For Y2TeSe2 (I-4m2) we are looking for the pressure that gives a volume per atom of 31.08 Å³, with a tolerance of 0.20 Å³. The calculations use PBEsol in VASP. The list of possible settings is short: 0, 2, 4 and 6 GPa. Nothing outside that list can be run.

First we try 2 GPa. The result is 31.74 Å³.

Here the physics tells us where to go: pressure lowers the volume per atom. Our value is too high, so we step to 4 GPa and get 30.72 Å³.

So the search ends without a setting that works. The results for 2 GPa and 4 GPa sit on either side of 31.08 Å³, and each is outside the tolerance. Of the two, 4 GPa comes closest, with 30.72 Å³. Drawing a straight line between them, we would reach the target at roughly 3.3 GPa.